The goal is to find the strain along [100] under uniaxial stress at which the band gap of WMo3Te6S2 (Imm2) comes to 0.445 eV, give or take 0.010 eV. The tool for this is PBE, run in CP2K. Before these calculations, the structures had already been relaxed with rev-vdW-DF2. The calculations could be run only at -2.25, -1.5, -0.75 and 0 %.

A first run at −2.25 % returns 0.230 eV. Starting at one end of the range gave a value below the target. The search can now only go in one direction. It continues with −1.5 %. The result there is 0.339 eV. Drawing a straight line through the last two results points to about −0.77 %. The closest setting we can use is −0.75 %. It gives 0.445 eV. That is within the tolerance, so the search ends here.